The target is a Young's modulus of 113 GPa with a tolerance of 10 GPa, among 12 crystals of space group Cmmm. Calculations use MACE-MPA-0 in MACE, one candidate at a time.

From earlier calculations, the candidates have the following volumes per atom:

```
candidate    volume per atom (Å³)
NbMo                         16.8
FeIr2Sn3                     19.3
YCoIr4                       16.7
Pb6Te4SeS                    33.3
WSiGe                        14.4
NaSrTa2O6                    13.0
Fe2Ni9Pd                     11.5
LaWO4                        15.0
FeNiBi2                      20.4
Mn3Co2IrGe6                  15.0
NbAl6Mo                      15.1
TiSi2SnO8                     9.7
```

Earlier calculations on crystals of space group Cmmm show volumes per atom and Young's moduli mostly moving in opposite directions: a larger volume per atom tends to come with a lower Young's modulus. The search relies on this. TiSi2SnO8 is calculated first and gives 350 GPa. The value is too high. Moving to a larger volume per atom, we take FeNiBi2, whose volume per atom is 20.4 Å³, and obtain 67 GPa. A straight line through the last two results puts the target at a volume per atom of about 18.7 Å³. Of the remaining candidates, FeIr2Sn3 comes nearest (19.3 Å³) and gives 169 GPa. The search is complete without a hit. Its guiding rule, applied to the results, places the volume per atom of the wanted crystal between 19.3 Å³ and 20.4 Å³. All untried candidates fall outside this window. The closest value, 67 GPa, was found for FeNiBi2.